The pressure is to be found at which TiReSeS3 (P3m1) has a density of 6.133 g/cm³, within 0.030 g/cm³. Calculations are done with PBE+D3(BJ) in VASP. Runs are restricted to the settings 0, 1.5, 3 and 6 GPa.

First, 1.5 GPa is tried, giving 6.324 g/cm³.

So far the result is too high. It is known that pressure raises the density. The next setting was therefore 0 GPa, which gave 6.140 g/cm³. This is within the tolerance of the target, and the search ends.